# The band gap of crystals of three elements: a screening study

To identify which of 13 crystals of three elements has a band gap of 1.956 eV, within 0.100 eV, candidates are calculated singly with WC in GPAW 26.7.0. The geometries used here had been relaxed with PBEsol.

The candidates and their known mean atomic mass are as follows.

```
candidate,structure,mean atomic mass (u)
GaInBi2,P3m1,150.63
SiPbS3,R3c,66.29
HfSiO4,I4_1md,45.10
ScInO3,C2/m,41.55
NbBiO4,I4_1/amd,60.98
Fe2SiGe,P-6m2,53.10
Zn3Pt3Bi2,Pmm2,149.92
V4GaS8,F-43m,40.77
HfWO5,Pmc2_1,63.19
BPO4,P3_121,17.63
In2SbN,P-4m2,91.35
NbMoN2,R-3m,54.22
ScInN2,P-3m1,46.95
```

As a guide, earlier data on crystals of three elements show that the band gap is mostly smaller for those whose mean atomic mass is higher.

Candidate 1 is Fe2SiGe, and the result is 0.000 eV.

Too low. Moving to a lower mean atomic mass, the next candidate is BPO4 (17.63 u), with a result of 7.254 eV.

A linear estimate based on the last two results points to a mean atomic mass of about 43.54 u, and HfSiO4, the nearest remaining candidate at 45.10 u, yields 3.092 eV.

The result is too high. The next candidate, ScInN2, has a higher mean atomic mass (46.95 u) and gives 0.652 eV.

Outcome of the screening: no match. Expected range of mean atomic mass, from the results and the search rule: 45.10 u to 46.95 u. Untried candidates in that range: none. Closest computed value: 3.092 eV, for HfSiO4.